Which biaxial strain in the (100) plane gives ZrHf3Se2S6 (Cm) a minimum direct gap of 0.22 eV, within 0.03 eV? Each run is a PBE+D3(BJ) calculation in VASP 6.6.1. Calculations can be done at -1.2, 0, +1.2 and +2.4 % only.

Starting at +1.2 %, the result is 0.60 eV.
This is too high, but one point gives no direction. Trying 0 %, which gives 0.43 eV.
The last two points put the target near -1.5 % on a straight line. Run at -1.2 %, the nearest available, gives 0.23 eV.
This meets the target within the tolerance, and no further runs are needed.